At which pressure does the lattice parameter a of YZrPt4 (F-43m) reach 7.4326 Å, within 0.0100 Å? Calculations with PBEsol in VASP answer this. Keep in mind that the crystal can be computed at 0, 5, 10 and 15 GPa only.

The search begins with a run at 5 GPa, which gives 7.4542 Å.

The value so far is too high. Since pressure usually shortens the lattice parameters, the next setting to try is 15 GPa, which gives 7.3567 Å.

Since the target falls between the values found at 5 GPa and 15 GPa, we try 10 GPa, which lies between them, and obtain 7.4031 Å.

The closest result is the one for 5 GPa, at 7.4542 Å, but it is still outside the tolerance. The target of 7.4326 Å lies between the results for the neighbouring settings 5 GPa and 10 GPa, and a straight line between those two results reaches it at about 7.1 GPa.